**Finding the biaxial strain in the (111) plane that gives ZrCr2 (cubic Laves) a target volume per atom**

I searched for the biaxial strain in the (111) plane at which the volume per atom of ZrCr2 (cubic Laves) comes to 14.46 Å³, with a tolerance of 0.02 Å³, running PET-OMAD-S in UPET 0.3.1. I can only run the calculations at -1.5, 0, +1.5 and +3 %, so the answer has to come from one of those settings.

At 0 % the first calculation gives 14.59 Å³. The current value is too high. I went to -1.5 % because stretching a crystal usually gives it more volume, and that run returned 14.46 Å³. That meets the target within the tolerance, after two runs.